For Cu4SnN4 (P-43m), the share of N replaced by C giving a density of states near the Fermi level of 0.713 states/eV per atom within 0.002 states/eV per atom is located with PBE calculations in GPAW 26.7.0. The settings available for runs are limited to 0, 6.25, 12.5 and 25 %.

A first run is made at 6.25 %, giving 0.719 states/eV per atom. Too high. A second run at 0 % is needed to establish the direction and gives 0.741 states/eV per atom. Going the other way, a run at 12.5 % gives 0.709 states/eV per atom. The search ends without a match. The results for 6.25 % and 12.5 %, which are adjacent settings, bracket 0.713 states/eV per atom, yet both fall outside the tolerance. 12.5 % comes closest, at 0.709 states/eV per atom. Linear interpolation places the target at roughly 10.0 %.

For reference, the runs are tabulated below in the order of execution.

<table>
<tr><th>share replaced (%)</th><th>DOS within 0.4 eV of the Fermi level (states/eV per atom)</th></tr>
<tr><td>6.25</td><td>0.719</td></tr>
<tr><td>0</td><td>0.741</td></tr>
<tr><td>12.5</td><td>0.709</td></tr>
</table>